Calculations with optB88-vdW in SIESTA are used to find out at which pressure the mean nearest-neighbour distance of NbP (I4_1md) equals 2.523 Å, within 0.002 Å. Only the following settings are available for runs: 0, 2.5, 5 and 7.5 GPa.

The run at 2.5 GPa comes first and gives 2.545 Å. At this stage the value is too high. Physics helps with the next step: pressure usually brings the atoms closer together. We therefore choose 5 GPa, which gives 2.534 Å. Drawing a straight line through the last two results, we expect the target near 7.5 GPa. We run at 7.5 GPa, the closest setting available, and obtain 2.523 Å. The value falls within the tolerance, so no further runs are needed. In all, the search took three runs.